# Progress on finding the pressure that gives AlB7N8 (P-6m2) the wanted minimum direct gap

For AlB7N8 (P-6m2) we set out to find the pressure at which its minimum direct gap reaches 2.41 eV, within 0.02 eV, by calculation with PBE+D3(BJ) in VASP. The calculations could only be carried out at 0, 1, 2 and 3 GPa, so the answer has to be read from these settings.

The search opened with a run at 0 GPa, which gave 2.70 eV. After the first run, made at an extreme of the range, came out too high, the direction of the search was fixed, and the following run at 1 GPa produced 2.54 eV. Drawing a straight line through the two most recent results puts the target near 1.8 GPa. We therefore chose 2 GPa, which is as close as the settings allow, and found 2.42 eV. This lies within the tolerance, so the search ended here after three runs.

The table below lists all runs described so far, in the order in which they were made.

| pressure (GPa) | minimum direct gap (eV) |
|---|---|
| 0 | 2.70 |
| 1 | 2.54 |
| 2 | 2.42 |